## Finding the share of Te replaced by S that gives KLiTe (P4/nmm) a chosen longitudinal speed of sound

This section asks what share of Te replaced by S brings the longitudinal speed of sound of KLiTe (P4/nmm) to 3.570 km/s. A tolerance of 0.060 km/s applies, and the calculations use PBEsol in VASP. The accessible settings are limited to 0, 25, 50, 75 and 100 %.

The first setting tried is 0 %. It gives 3.397 km/s. The opening run, at an outermost setting, returned a value below the target. All remaining candidates lie on one side of it. The search continues with 25 %, which gives 3.547 km/s. This lies within the tolerance of the target, and the search ends.